Which of 11 crystals that contain zirconium has a band gap of 1.816 eV, within 0.100 eV? Candidates were calculated one at a time with RPBE in GPAW. The crystal structures had been relaxed with PBEsol beforehand. The mean atomic mass of each candidate was already known and is listed below.

| candidate | structure | mean atomic mass (u) |
|---|---|---|
| ScZr2AgO6 | I-42m | 43.1 |
| BaZr2SnO6 | Pmm2 | 53.4 |
| PbZrO3 | cubic perovskite | 69.3 |
| ZrTiSe4 | P2_1/m | 75.8 |
| ZrSi | Pnma | 59.7 |
| SrZrPt2Bi2 | R3m | 164.5 |
| KCaZrBiO6 | F-43m | 47.5 |
| ZrTiPb2O6 | P4mm | 64.9 |
| BaCaZr2O6 | Amm2 | 45.6 |
| Zr2SiGeO8 | I-4 | 34.3 |
| ZrHfN2 | P4/mmm | 74.4 |

For crystals that contain zirconium, a higher mean atomic mass had mostly gone with a smaller band gap in earlier results, and this was used to decide which candidate to try.

1. The first candidate was ScZr2AgO6, with a band gap of 2.063 eV.
2. The value was above the target. A higher mean atomic mass was needed, and KCaZrBiO6, at 47.5 u, gave 1.786 eV.

The crystal sought had been found, after two runs.